# Biaxial strain in the (10-10) plane needed to reach a target mean nearest-neighbour distance in ScTlS2 (P6_3/mmc)

The task is to find the biaxial strain in the (10-10) plane at which ScTlS2 (P6_3/mmc) has a mean nearest-neighbour distance of 2.7164 Å, to within 0.0006 Å. The calculations use PET-OMAD-S in UPET 0.3.1. The data set covers the settings -2, -1, 0, +1 and +2 % and no others.

At -1 %, the starting point, the result is 2.6981 Å. Because stretching a crystal usually moves its atoms apart, a result that is too low tells us which side to search on. The next run uses 0 % and gives 2.7132 Å. The last step went the right way but not far enough, so the next run goes further, to +1 %. It gives 2.7150 Å. Drawing a straight line through the last two points gives about +1.8 % for the target. The nearest setting we can use is +2 %. It gives 2.7165 Å. This meets the target within the tolerance, and the search stops after four runs.

The following table gathers the runs from the text above, kept in the order in which they were done.

```
strain (%),mean nearest-neighbour distance (Å)
-1,2.6981
0,2.7132
1,2.7150
2,2.7165
```